Among 12 films with (100) faces, I looked for one with an electron affinity of 2.48 eV (within 0.08 eV), calculating the candidates one after another with PBE0@PBE in GPAW. These calculations start from structures that had already been relaxed with PBE.

For each candidate, the band gap is known from previous calculations and is shown below.

```
candidate,crystal structure,film,band gap (eV)
AlIn2As3(100),I-4m2,8.5 Å,2.209
CdSn2O3(100),C2/m,13.7 Å,2.684
BaLaGaO4(100),I4mm,7.9 Å,4.300
Al6Ga4Sb5As5(100),–,"8 Å, Sb at the surface",1.794
NbSi2BiO8(100),I-4m2,10.3 Å,4.092
ZrO2(100),Pca2_1,10.6 Å,6.392
SiGe5(100),Imm2,"4.0 Å, H-capped",3.312
Li2CN2(100),I4/mmm,7.4 Å,5.292
K2S3(100),Cmc2_1,14.7 Å,3.090
Cd3TeSeS(100),Imm2,8.9 Å,2.554
Ga3In2P5(100),Imm2,6.0 Å,1.903
MgZnO2(100),Pmn2_1,5.0 Å,4.667
```

In earlier results for films with (100) faces, those with a larger band gap have mostly had a smaller electron affinity, and this guides the choice here.

The first candidate is ZrO2(100), and its electron affinity comes out at 2.31 eV. The value falls short, so the next choice is Li2CN2(100), whose band gap of 5.292 eV is smaller. Its result is 0.86 eV. For Li2CN2(100) the value went the wrong way despite the rule of thumb, which shows that the band gap alone does not decide the outcome. Even so, the search goes on. As the result lies below the target, the search continues with K2S3(100), where the band gap is smaller at 3.090 eV, and obtains 2.68 eV. Drawing a straight line through the two most recent results suggests a band gap near 3.332 eV, so the next candidate is SiGe5(100), with 3.312 eV, which yields 2.44 eV. This crystal fits the requirement, so no further candidates need to be checked.